The question is which of 9 crystals of two elements has a density of 6.608 g/cm³, within 0.600 g/cm³. We calculate the density one candidate at a time, with MACE-MPA-0 in MACE 0.3.16. The table below lists the known mean atomic mass of each candidate.

| candidate | structure | mean atomic mass (u) |
|---|---|---|
| NiS | NiAs type | 45.4 |
| BN | rock salt | 12.4 |
| GaN | wurtzite | 41.9 |
| LuMg2 | cubic Laves | 74.5 |
| TiAl | Amm2 | 37.4 |
| W7Mo | Im-3m | 172.9 |
| Fe2Pt | CdI2 type | 102.3 |
| CoNi7 | Fm-3m | 58.7 |
| CuPt3 | Cu3Au type | 162.2 |

For crystals of two elements, earlier results suggest that where the mean atomic mass is higher, the density is mostly higher as well. That points us toward the next candidate.

Our first choice is W7Mo. The result is 17.982 g/cm³. Too high. The next candidate, CoNi7, has a lower mean atomic mass of 58.7 u and gives 8.917 g/cm³. A straight line through the last two results puts the target at a mean atomic mass of about 29.6 u. Of the remaining candidates, TiAl comes nearest (37.4 u), and it gives 3.793 g/cm³. If we draw a straight line through the last two results, the target falls at a mean atomic mass of roughly 49.1 u. The closest candidate left is NiS, at 45.4 u, which yields 5.595 g/cm³. Let us take stock. The results so far, read together with the guiding rule, place the wanted mean atomic mass between 45.4 u and 58.7 u, with 6.608 g/cm³ as the aim. No candidate we have not yet tried falls inside that window, so the search stops here. The nearest we came was 5.595 g/cm³, for NiS.